Finding the pressure for a target lattice parameter b in Ti3WSi4 (Pm)

We look for the pressure at which Ti3WSi4 (Pm) has a lattice parameter b of 3.656 Å. A deviation of up to 0.002 Å is accepted. The calculations use PBE in Quantum ESPRESSO 7.5. Calculations are available only at 0, 2.5, 5 and 7.5 GPa.

At 0 GPa, the first run gives 3.683 Å.

The last value was too high. It is known that pressure usually shortens the lattice parameters. We therefore try 5 GPa. With this setting the result is 3.656 Å. The search is complete. At 5 GPa the result is 3.656 Å, close enough to 3.656 Å.